To find the pressure giving ZnTe (P6_422) an effective hole mass of 0.322 mₑ (tolerance 0.004 mₑ), a series of TASK calculations was carried out in VASP. All structures used here had previously been relaxed with HSE06. Calculations are available only at 0, 2, 4, 6 and 8 GPa.

The initial calculation, at 0 GPa, returns 0.257 mₑ. A value below the target from the first run, taken at an end of the range, leaves only one direction open. Next in that direction is 4 GPa, with a result of 0.331 mₑ. Between 0 GPa and 4 GPa the value must pass the target. At 2 GPa, in between, the result is 0.320 mₑ. The target is met at 2 GPa, where the value is 0.320 mₑ. The search took three runs.